### Finding the share of O replaced by S at which Na2O (antifluorite) reaches a given density

The task is to determine at which share of O replaced by S the density of Na2O (antifluorite) comes to 2.42 g/cm³ within 0.03 g/cm³. Each run is a PBEsol calculation in Quantum ESPRESSO. We are restricted to the settings 0, 25, 75 and 100 %, and no other runs can be performed.

We begin at 25 % and obtain 2.24 g/cm³.

Because the value is too low and one point fixes no direction, we take a second point at 100 %, where we find 1.88 g/cm³.

That step made things worse, so the next setting, 0 %, lies on the other side. It gives 2.42 g/cm³.

This falls within the tolerance, and with it the search ends after three runs in all.

For reference, every run from this exercise is collected in the following table in the order it was carried out.

| share replaced (%) | density (g/cm³) |
|---|---|
| 25 | 2.24 |
| 100 | 1.88 |
| 0 | 2.42 |